**Finding the pressure at which Al2CoRu (Heusler) reaches a target lattice parameter a**

The question addressed here is which pressure brings the lattice parameter a of Al2CoRu (Heusler) to 5.697 Å, to within 0.008 Å, and it is answered by a series of PBE calculations with VASP 6.6.1. Within the present set of calculations, the setting can take only the values 0, 5, 10, 15 and 20 GPa, and values in between are not accessible.

We begin at 5 GPa, where the calculation yields 5.820 Å. As the current result is too high and pressure usually shortens the lattice parameters, the search continues on the side this indicates, with 15 GPa. That run gives 5.737 Å. Fitting a straight line to the last two results suggests a setting of about 19.8 GPa. The run at 20 GPa, which is closest to this estimate, gives 5.700 Å. The target of 5.697 Å is thus met within the tolerance, which concludes the search.

The runs described above are listed in the table below in the order in which they were carried out.

| pressure (GPa) | a (Å) |
|---|---|
| 5 | 5.820 |
| 15 | 5.737 |
| 20 | 5.700 |